Which of the 10 crystals that contain barium has a density of states near the Fermi level of 0.27 states/eV per atom, within 0.01 states/eV per atom? We calculate the density of states near the Fermi level of one candidate after another with PBE in CP2K.

The following table gives the volume per atom of every candidate, as found in earlier calculations.

```
candidate	structure	volume per atom (Å³)
Ba2TaSbO6	P4/mmm	15.82
Ba2CoMoO6	Fm-3m	13.61
BaCaGa4	Pmmm	27.11
Ba2HfNbO6	P4/mmm	14.51
BaCaCu2Se4	P4/mmm	26.16
Ba2Rh2N3F3	Fmm2	19.80
BaPd2As2	P4/mmm	22.84
BaCd	CsCl type	40.06
BaSrTa2O6	Fm-3m	13.60
Ba2ZrVO6	P4/mmm	13.97
```

Within crystals that contain barium, those with a larger volume per atom have in earlier results mostly shown a higher density of states near the Fermi level, so the volume per atom serves as a guide when choosing among the candidates.

BaPd2As2 is calculated first, and its density of states near the Fermi level is 0.46 states/eV per atom. Since the result is above the target, we turn to a crystal with a smaller volume per atom, namely Ba2ZrVO6 (13.97 Å³). It gives 0.26 states/eV per atom. This crystal satisfies the target of 0.27 states/eV per atom, which ends the search.